Crystals of space group R3m: a search by bulk modulus

We search 8 crystals of space group R3m for one with a bulk modulus of 210.0 GPa, allowing 7.0 GPa either way. Each candidate is calculated on its own, with PET-OMAD-S in UPET 0.3.1.

Before we start, it helps to look at the mean nearest-neighbour distance of each candidate. These values come from earlier calculations:

```
candidate    mean nearest-neighbour distance (Å)
Cd2Hg2Te3Se                                2.748
Ga8SbP5N2                                  2.217
W3Mo4                                      2.716
ScAgSeS                                    2.639
TiAl2Cu                                    2.656
Ga3B2P5                                    2.117
GaInB2N4                                   1.693
MgSnTeSe                                   2.887
```

We can use a trend seen in earlier results for crystals of space group R3m. Those with a larger mean nearest-neighbour distance mostly have a lower bulk modulus, which tells us where to look. The first candidate is MgSnTeSe, which gives 47.4 GPa. To bring the value up, we go to a crystal with a smaller mean nearest-neighbour distance: Ga3B2P5, at 2.117 Å. This gives 101.6 GPa. We are below the target, which points to a smaller mean nearest-neighbour distance. The next candidate is GaInB2N4, with a mean nearest-neighbour distance of 1.693 Å, and it gives 213.8 GPa. This crystal matches the target of 210.0 GPa, so we are done after three runs.